# Searching over the biaxial strain in the (10-10) plane for a wanted density of Cr2AlC (P6_3/mmc)

The task is to find the biaxial strain in the (10-10) plane at which Cr2AlC (P6_3/mmc) has a density of 5.355 g/cm³. A deviation of 0.020 g/cm³ is allowed. Each run uses PBEsol in Quantum ESPRESSO 7.5. The runs are limited to -2, -1, 0, +1 and +2 %.

A first run at 0 % gives 5.504 g/cm³.

The result so far is too high. We know that stretching a crystal usually lowers its density. So the next run uses +1 %. It gives 5.424 g/cm³.

Draw a straight line through the last two results. It meets the target near +1.9 %. The closest setting we can use is +2 %, which gives 5.343 g/cm³.

This result matches 5.355 g/cm³ within the tolerance. So the search is complete.

Every run from this section appears in the following table. The rows follow the order of the runs.

```
strain (%)  density (g/cm³)
0                     5.504
1                     5.424
2                     5.343
```